Which of 8 crystals with the Heusler structure that contain cadmium has a formation energy of -0.3302 eV/atom, within 0.0300 eV/atom? The formation energy is calculated with MACE-MPA-0 in MACE, one candidate at a time.

The table below shows each candidate's volume per atom, as found in earlier calculations.

\begin{tabular}{lr}
\hline
candidate & volume per atom (Å³) \\
\hline
CdFe2Hg & 16.536 \\
Ti2CdHg & 18.986 \\
MnCd2Rh & 17.276 \\
PrMg2Cd & 24.094 \\
VCd2Rh & 17.511 \\
Mn2CdHg & 17.920 \\
TbGaCd2 & 22.775 \\
YCdAu2 & 21.512 \\
\hline
\end{tabular}

In earlier results for crystals with the Heusler structure that contain cadmium, a lower formation energy mostly came with a larger volume per atom, so the volume per atom serves as a guide.

First up is VCd2Rh, which gives 0.1230 eV/atom. Too high, so the next pick has a larger volume per atom. That is YCdAu2, at 21.512 Å³, and it comes out at -0.6766 eV/atom. A straight line through the last two results puts the target at a volume per atom of about 19.779 Å³. Of the crystals left, Ti2CdHg comes nearest, at 18.986 Å³, and gives 0.0592 eV/atom. The search ends without a match. Based on the results so far and the rule guiding the search, the wanted crystal should have a volume per atom between 18.986 Å³ and 21.512 Å³, but none of the untried candidates falls in that range. The closest result was YCdAu2's, at -0.6766 eV/atom. This took three runs in total.